Control of the volume per atom of LiAgGeO3 (Pmm2) through the strain along [001] under uniaxial stress

The aim was a volume per atom of 14.027 Å³ for LiAgGeO3 (Pmm2), within 0.009 Å³, by varying the strain along [001] under uniaxial stress. Calculations used PBE in VASP. Only -1, -0.5, 0, +0.5 and +1 % are available as settings for the runs.

The run at +0.5 % gives 14.066 Å³.

The current result is too high. Because stretching a crystal usually gives it more volume, the search moved to −0.5 %, which gave 13.976 Å³.

A straight line through the last two runs reaches the target at about +0.07 %. The nearest available setting is 0 %, which gives 14.021 Å³.

This is within the tolerance, and the search ends.